Which biaxial strain in the (001) plane gives GaIn3AsP3 (Pmm2) a band gap of 0.358 eV, within 0.004 eV? Runs with PBEsol in Quantum ESPRESSO settle the question. Calculations are available only at the following settings: -2.4, -1.2, 0, +1.2 and +2.4 %.

The first run, at 0 %, gives 0.371 eV. The result lies above the target, and one run cannot show which way to move. The run at −1.2 % gives 0.381 eV.

A straight line through the two latest runs gives about +1.6 %. Rounded to the nearest setting, +1.2 %, the run yields 0.356 eV. The result meets the target of 0.358 eV within the tolerance, so no further run is needed. The search took three runs.

The runs described above are listed below in the order in which they were made.

```
strain (%)  band gap (eV)
0                   0.371
−1.2                0.381
1.2                 0.356
```